At which pressure does the mean nearest-neighbour distance of ScGaN2 (P3m1) come to 1.965 Å, within 0.002 Å? The question is addressed by calculations with PBEsol, carried out in VASP 6.6.1. Runs can be carried out at 0, 5, 10 and 15 GPa, and at no other settings.

A first calculation is made at 0 GPa and gives 1.984 Å. As the result is too high and pressure usually brings the atoms closer together, the search moves to 5 GPa. That run gives 1.966 Å. That value is acceptable, and the search is complete.